Selecting among crystals of space group R-3 a crystal with a chosen band gap

Our question is which of 9 crystals of space group R-3 has a band gap equal to 1.5 eV, within a tolerance of 0.2 eV. We answer it by calculating one candidate at a time, with WC in FLEUR MaX-R8.1. Before these calculations were made, the structures were relaxed with r2SCAN. The table below gives the mean atomic mass of each candidate, which is known in advance.

```
candidate  mean atomic mass (u)
PdPt3Se8                 110.29
La2O3                     65.16
CdPbO3                    73.52
PdPt3Te8                 142.71
LiNbO3                    29.57
KNbO3                     36.00
ZnSnO3                    46.42
LiBiO3                    52.78
NaNbO3                    32.78
```

For crystals of space group R-3, earlier results suggest a simple rule: where the mean atomic mass is higher, the band gap is mostly smaller. We let this rule guide the search.

1. Our starting candidate is CdPbO3, whose band gap is found to be 0.0 eV.
2. Because this is too low, the next run is for ZnSnO3, a crystal with a lower mean atomic mass (46.42 u). It yields 1.5 eV.

Its value matches the target of 1.5 eV within the tolerance, so this crystal is the one we sought.